The mean nearest-neighbour distance of TiSiO4 (Cmmm) as a function of biaxial strain in the (001) plane

At which biaxial strain in the (001) plane does the mean nearest-neighbour distance of TiSiO4 (Cmmm) come to 1.800 Å, within 0.002 Å? We answer this with MACE-MPA-0+D3(BJ) calculations in MACE. Runs are available at -2, -1, 0, +1 and +2 % and at no other setting.

The first run, at −1 %, gives 1.809 Å. With the value too high, the study turns to the side that the physics favours, because stretching a crystal usually moves its atoms apart. It runs −2 % and obtains 1.800 Å. This falls inside the tolerance, and no further run is needed.